This study searches among 12 crystals that contain sodium for one with a band gap of 6.56 eV, to within 0.20 eV, calculating candidates one by one with WC in FLEUR. All crystals were first relaxed with PBEsol, and the calculations were then performed on the relaxed structures. Each candidate's mean atomic mass, which is already available, is given in the table below.

```
candidate	mean atomic mass (u)
Na3Sb (P6_3/mmc)	47.7
NaTaO3 (P4/mbm)	50.4
NaF (rock salt)	21.0
K2NaGaAs2 (Ibam)	53.5
NaSbO3 (R-3)	38.5
Na2O (rutile)	20.7
Na2Li2AgBr2Cl3 (Imm2)	43.4
Na3SbS4 (I-43m)	39.9
Na3LiF4 (Pm-3m)	19.0
NaLi2Sb (Heusler)	39.7
NaYS2 (R-3m)	44.0
NaPb3 (P4/mmm)	161.1
```

The search is guided by a trend seen in earlier results for crystals that contain sodium, where a higher mean atomic mass mostly comes with a smaller band gap.

The first calculation, for NaTaO3, yields a band gap of 2.32 eV. To raise the value toward the target, we move to a lower mean atomic mass with Na3LiF4, whose mean atomic mass is 19.0 u. Its result is 6.61 eV. The result falls within the tolerance, so this crystal is the one sought, found after two runs.